The question is which strain along [100] under uniaxial stress brings the mean nearest-neighbour distance of TaVN2 (Pmm2) to 2.1385 Å within 0.0010 Å. I calculate this with PBE in the unnamed code. The available settings are -3, -2, -1 and 0 %, and I have no runs between them.

At 0 %, the first result is 2.1459 Å.

Because stretching a crystal usually moves its atoms apart and the current value is too high, the next setting to try is -1 %. It gives 2.1380 Å.

This result is within the tolerance, which ends the search after two runs.